The question addressed is which of 11 crystals that contain gallium reaches a band gap of 2.790 eV, within 0.100 eV. The band gap is obtained candidate by candidate from PBEsol+D3(BJ) calculations in GPAW 26.7.0. Prior to these calculations, all structures were relaxed with PBEsol. For all candidates, the mean atomic mass is available in advance, as shown below.

| candidate | structure | mean atomic mass (u) |
|---|---|---|
| Al3GaAs3P | Pm | 50.8 |
| Al3Ga2In3N8 | Cm | 42.3 |
| AlGaIn2Se6 | P-6m2 | 80.0 |
| AlGa2BN4 | Amm2 | 29.2 |
| GaIn2SbAs2 | Cm | 95.2 |
| Ga2InBi2P | I-4m2 | 117.2 |
| GaInSb2 | R3m | 107.0 |
| LiGaO2 | P6_3/mmc | 27.2 |
| AlGaAsP | Pmc2_1 | 50.7 |
| AlGa2In2As5 | I-4m2 | 77.1 |
| GaIn4As5 | Cm | 90.4 |

Earlier results for crystals that contain gallium show that those with a higher mean atomic mass mostly have a smaller band gap. This guides the choice of candidates.

1. For GaInSb2, the first candidate, the band gap comes out as 0.000 eV.
2. The value is below the target. A lower mean atomic mass is therefore sought, and LiGaO2 (27.2 u) is calculated next, giving 2.784 eV.

This result matches the target within the tolerance, so the crystal is the one being looked for. The search required two runs.